## What share of P replaced by Sb gives GaB3P4 (P-43m) the formation energy we want?

The aim is to find the share of P replaced by Sb that gives GaB3P4 (P-43m) a formation energy of 0.39 eV/atom, within 0.03 eV/atom. This is worked out with a series of calculations using PBEsol in VASP. The possible settings are 0, 25, 50, 75 and 100 %. Runs at other values are not an option.

A first calculation at 0 % yields -0.22 eV/atom.

The opening run sat at one end of the range of settings, and its value was too low. With only one direction left to explore, we move to 25 %, which produces 0.02 eV/atom.

Drawing a straight line through the last two results puts the target near 64 %. We take 75 %, the closest setting on offer, and get 0.30 eV/atom.

The last two runs, joined by a straight line, reach the target at roughly 91 %. So the next run is at 100 %, the nearest setting available, giving 0.38 eV/atom.

That is close enough, and the search ends.